Worked example: searching crystals of three elements for a target mean nearest-neighbour distance

Let us find, among 14 crystals of three elements, one whose mean nearest-neighbour distance is 2.0218 Å within 0.0400 Å. We calculate the candidates one by one with LDA in SIESTA 5.4.2.

The table below gives the mean atomic mass of each candidate, which is known beforehand.

```
candidate,mean atomic mass (u)
MgPtSb (half-Heusler),113.72
NaMgSb (P4/nmm),56.35
MgSnO3 (P4mm),38.20
WMoO6 (P4/nmm),46.97
Al2Ge2S5 (P-3m1),39.95
Sc3RuC4 (Immm),35.50
ZnCdSe2 (R-3m),83.93
In2NiAg (P2/m),99.05
Al5Ni4Cu (P-6m2),43.32
VMoN2 (P-6m2),43.73
V2ZnO6 (C2/m),29.25
Nb7MoN8 (P2/m),53.65
VGaS4 (Cmmm),41.48
Si3Ge3Sn2 (Cm),67.45
```

Earlier results for crystals of three elements show that those with a higher mean atomic mass mostly have a larger mean nearest-neighbour distance. We use this to guide the choice.

Starting with MgPtSb, we get 2.7140 Å.

Since the result exceeds the target, the next candidate has a lower mean atomic mass. This is Si3Ge3Sn2 (67.45 u), which gives 2.4636 Å.

That's above the target. Next is MgSnO3, whose mean atomic mass is lower at 38.20 u, and it gives 2.0101 Å.

This crystal meets the target, and we have found it after three runs.